At which number of layers does the band gap of WTe2 (R3m) come to 0.950 eV, within 0.010 eV? We answer this with rVV10 calculations in VASP. Runs are available at 1, 2, 3 and 4 layers and at no other setting.

We start at 4 layers and obtain 0.827 eV. Because the first run sits at an extreme setting and falls short of the target, every remaining candidate lies on one side of it. The next run uses 3 layers and yields 0.888 eV. The last step goes the right way but not far enough, so we continue to 2 layers. It gives 0.948 eV. The setting 2 layers gives 0.948 eV and so meets the target. We stop after three runs.